To identify a crystal with a volume per atom of 34.9 Å³ (tolerance 1.0 Å³) among 14 crystals of space group R3m that contain phosphorus, revPBE+D3(BJ) calculations were run in CP2K for one candidate at a time. The following table gives the mean atomic mass of each candidate, which was available beforehand.

| candidate | mean atomic mass (u) |
|---|---|
| SnPbBiP | 141 |
| SnPbAsP | 108 |
| In2SbP | 96 |
| Al2AsP | 40 |
| Al2PN | 25 |
| Rb4ZnAsP | 73 |
| SnPbSbP | 120 |
| GaAlP2 | 40 |
| AlB6P7 | 22 |
| Ga4InAs3P2 | 68 |
| Al2SbP | 52 |
| Cs4ZnAsP | 100 |
| Ga4InSb3P2 | 82 |
| K4ZnAsP | 47 |

For crystals of space group R3m that contain phosphorus, previous results indicated that a higher mean atomic mass was mostly accompanied by a larger volume per atom. This trend was used to choose the next candidate. The search began with Ga4InAs3P2, which gave 22.6 Å³. The next candidate, SnPbSbP, was chosen for its higher mean atomic mass of 120 u, because the previous value was too low. It gave 35.6 Å³. This crystal was therefore the one sought, and the search ended.